## Screening crystals of space group Pmm2 for a given mean nearest-neighbour distance

The question is which of 10 crystals of space group Pmm2 has a mean nearest-neighbour distance within 0.0300 Å of 2.6503 Å. PET-OMat-S calculations in UPET are done for one candidate at a time.

Each candidate is listed below with its known mean atomic mass.

```json
[
  {"candidate": "ZrHf2VO8", "mean atomic mass (u)": 52.3},
  {"candidate": "AlIn5P6", "mean atomic mass (u)": 65.6},
  {"candidate": "Al2Cu3Ag3", "mean atomic mass (u)": 71.0},
  {"candidate": "Ni2PtSi", "mean atomic mass (u)": 85.1},
  {"candidate": "Zr2HfSnO8", "mean atomic mass (u)": 50.6},
  {"candidate": "TiAlSb2O6", "mean atomic mass (u)": 41.4},
  {"candidate": "Hf2MoGeO8", "mean atomic mass (u)": 54.5},
  {"candidate": "SnPb3TeSe2S", "mean atomic mass (u)": 132.2},
  {"candidate": "ZnIn2SnP4", "mean atomic mass (u)": 67.2},
  {"candidate": "Al3Ru2W3", "mean atomic mass (u)": 104.3}
]
```

Among crystals of space group Pmm2, a higher mean atomic mass has mostly gone together with a larger mean nearest-neighbour distance in earlier results, and the choice was made accordingly. Hf2MoGeO8 is calculated first. Its mean nearest-neighbour distance is 2.0237 Å. Too low a value calls for a higher mean atomic mass. The next candidate, Al3Ru2W3 with 104.3 u, gives 2.6482 Å. Since the result agrees with 2.6503 Å, this crystal is the one that was looked for.